Calculations with PET-OMat-S in UPET are used to find out at which pressure the lattice parameter a of AlGa3 (I4/mmm) equals 4.08 Å, within 0.01 Å. Only the following settings are available for runs: 0, 4, 8 and 16 GPa.

The run at 0 GPa comes first and gives 4.16 Å. At this stage the value is too high. Physics helps with the next step: pressure usually shortens the lattice parameters. We therefore choose 8 GPa, which gives 4.01 Å.

From a straight line through the last two points we estimate 4.3 GPa. The closest setting available is 4 GPa, giving 4.08 Å. The value falls within the tolerance, so no further runs are needed. In all, the search took three runs.